The aim is to find, among 12 crystals that contain tin, one with a band gap of 7.375 eV to within 0.200 eV. Each candidate was calculated in turn with HSE06 in the unnamed code. The geometries used here come from an earlier relaxation with PBE. The table lists the known mean atomic mass of every candidate.

| candidate | structure | mean atomic mass (u) |
|---|---|---|
| Sr2HfSnO6 | I4/m | 56.8 |
| Zr2HfSnO8 | Pmm2 | 50.6 |
| KLaSn2O6 | Pmm2 | 51.1 |
| ZrSnPb2O6 | Pmm2 | 72.0 |
| Cu2ZnSnS4 | I-42m | 54.9 |
| Si2GeSn | Pmm2 | 61.9 |
| Ge2Sn3O10 | Cmmm | 44.1 |
| Ti2SnPbO6 | P4/mmm | 51.8 |
| RuSnPb2O6 | P4/mmm | 73.0 |
| Zn2SnO4 | spinel | 44.8 |
| SnPb4S5 | I4/mmm | 110.8 |
| Li2SnF6 | P-31m | 27.4 |

Going by earlier results for crystals that contain tin, candidates with a higher mean atomic mass should mostly have a smaller band gap, so the choice is made on that basis.

Starting with Si2GeSn, we obtain 0.457 eV. That is too low, so next is a crystal with a lower mean atomic mass: Li2SnF6, at 27.4 u. It gives 7.378 eV. This is the crystal sought, so the search ends here.